Calculations with PBE, performed with Quantum ESPRESSO, are used to establish at which pressure the maximum zone-centre phonon frequency without LO shift of LiNbS2 (P6_3/mmc) comes to 476 cm⁻¹ within 3 cm⁻¹. The settings open to calculation are restricted to 0, 2, 4 and 8 GPa.

A value of 503 cm⁻¹ results from the first run, at 8 GPa.

A value that is too high was obtained in the first run, which used the end point of the range of settings. The remaining settings all lie on one side of it, and 4 GPa is taken next. It gives 476 cm⁻¹.

This is within the tolerance, and the search ends.